In this example, runs with PBEsol in GPAW are made at different settings of thickness of a film with (100) faces until the minimum direct gap of GePbSeS (Pmn2_1) lies within 0.010 eV of 0.863 eV. Runs can be carried out at 4.1, 6.1, 8.1 and 10.2 Å, and at no other setting.

We begin at 10.2 Å, which yields 0.727 eV.

An extreme setting was used first, and the value it produced is below the target. Because no setting lies further out, the search proceeds inward to 8.1 Å, which gives 0.840 eV.

Since the last step did not go far enough, the search proceeds to 6.1 Å, where the result is 0.865 eV.

The target is reached within the tolerance after three runs, and the search ends here.